Which biaxial strain in the (100) plane gives In3Sb (Pmm2) a mean nearest-neighbour distance of 3.239 Å, within 0.010 Å? We answer this with PBEsol calculations in CP2K. The answer has to come from a fixed set of settings, because runs are possible only at -3.6, -2.4, -1.2 and 0 %.

Our first setting is 0 %. It gives 3.176 Å. Our first choice is the setting at one end of the range, and the result is too low. Only one side is left to search. We continue with -2.4 %, which gives 3.200 Å. The direction is right and the step too short, so we continue to -3.6 % and obtain 3.264 Å. We find no setting within the tolerance. The results for -3.6 % and -2.4 % enclose the target, 3.239 Å, and -3.6 % lies closest at 3.264 Å. Drawing a straight line between the two, we estimate the target at about -3.1 %.